Which of 10 crystals that contain aluminium has a Debye temperature of 671.45 K, within 20.00 K? To answer this, the Debye temperature is calculated candidate by candidate at the MACE-MPA-0 level using MACE 0.3.16.

The mean nearest-neighbour distance of each candidate, known from earlier calculations, is listed below.

| candidate | mean nearest-neighbour distance (Å) |
|---|---|
| AlGa2In2SbAs4 (Cm) | 2.539 |
| Al2Fe3Mo3 (R-3m) | 2.524 |
| Ca2AlAgTe4 (I-42m) | 2.802 |
| ScZn2Al3O8 (Cm) | 1.931 |
| AlGaAu (P4mm) | 2.583 |
| SrAlSn (P6_3/mmc) | 2.947 |
| AlGa7As7P (Cm) | 2.458 |
| Sc2Zn2AlGaO8 (Pm) | 1.959 |
| ScAl6Ga4InN12 (P1) | 1.924 |
| CdAl2O4 (R3m) | 1.925 |

For crystals that contain aluminium, earlier data suggest that the Debye temperature is mostly lower where the mean nearest-neighbour distance is larger, which is used to direct the search.

1. AlGa2In2SbAs4 is calculated first and gives 249.36 K.
2. Since the result lies below the target, the next candidate should have a smaller mean nearest-neighbour distance. The choice is ScAl6Ga4InN12 (1.924 Å), giving 658.73 K.

The result agrees with 671.45 K within the tolerance, so this crystal is the one sought.